Question: at which biaxial strain in the (001) plane does the in-plane stress of Gd2CuO4 (I4/mmm) reach 5.331 GPa, within 1.000 GPa? Answered by calculations with MACE-MPA-0 in MACE 0.3.16. Only the following settings are open for runs: -3, -1.5, +1.5 and +3 %.

The first calculation, at +3 %, yields 10.143 GPa. With the value too high, −1.5 % is taken next, since more stretching needs more tensile stress. Obtained: −5.933 GPa. The last two runs, joined by a straight line, put the target near +1.7 %. At +1.5 %, the nearest setting, the result is 5.312 GPa. That meets the target 5.331 GPa within tolerance. Search stopped after three runs.